Among 10 crystals that contain tellurium, one with a band gap of 2.027 eV (tolerance 0.080 eV) is sought. Candidates are calculated one by one using revPBE in Quantum ESPRESSO 7.5. All structures were first relaxed with PBE and then used as input.

The table below gives the mean atomic mass of every candidate, known in advance.

| candidate | structure | mean atomic mass (u) |
|---|---|---|
| CuHgTeS | P-4m2 | 105.9 |
| ZnHgTeS | P-4m2 | 106.4 |
| Y2TeS2 | I4_1md | 73.9 |
| Zn3Cd3Te2Se2S2 | Pm | 84.2 |
| Cd3TeSeS | Cm | 96.0 |
| CdHg2Te3 | C2 | 149.4 |
| Ca4TeCI2 | C2/m | 69.2 |
| Ga2TeS2 | I4_1md | 66.2 |
| Cd2Pb8Te5S5 | Cm | 134.0 |
| MgZn2Te3 | P3m1 | 89.6 |

In earlier results for crystals that contain tellurium, mean atomic masses and band gaps mostly moved in opposite directions: a higher mean atomic mass, a smaller band gap. This trend guides the selection here.

The search begins with ZnHgTeS, for which the result is 0.000 eV. Below target. The next candidate, Ga2TeS2, has a lower mean atomic mass of 66.2 u and returns 2.074 eV. This is the crystal that was looked for, and the search ends.